Calculations with LDA in CP2K, carried out for one candidate at a time, are used to find which of 12 crystals that contain aluminium has a minimum direct gap of 1.222 eV within 0.100 eV.

Earlier calculations give the mean nearest-neighbour distance of each candidate, as listed in the following table.

```
candidate    structure  mean nearest-neighbour distance (Å)
Al3GaSb2As2       Cmm2                                 2.51
Al5Sb4As           R3m                                 2.58
AlGa2N3           Immm                                 2.05
AlGa3Sb4         P-4m2                                 2.63
Al3GaInAs5         R3m                                 2.45
Al4As3P           Pmm2                                 2.40
ScAl3N4           P3m1                                 1.90
AlGaB2N4          Pmm2                                 1.67
Al4Sb2AsP          R3m                                 2.47
Al3SbP2          I-4m2                                 2.42
Al2GaIn2Sb5       Imm2                                 2.66
Al7SbAs5P          R3m                                 2.43
```

For crystals that contain aluminium, previous results show a smaller minimum direct gap in most cases where the mean nearest-neighbour distance is larger. This relation directs the search.

The search begins with ScAl3N4, whose minimum direct gap comes out as 2.955 eV.

As the result exceeds the target, the next candidate has a larger mean nearest-neighbour distance. This is Al4Sb2AsP, at 2.47 Å, which gives 0.564 eV.

By a linear estimate, the target corresponds to a mean nearest-neighbour distance of about 2.31 Å. Al4As3P, whose mean nearest-neighbour distance of 2.40 Å is nearest among the remaining candidates, yields 1.403 eV.

The last two results, taken on a straight line, point to a mean nearest-neighbour distance of about 2.42 Å. The closest remaining crystal, Al3SbP2 with 2.42 Å, gives 1.174 eV.

With its result inside the tolerance, this crystal is the one sought, and no further candidates are examined.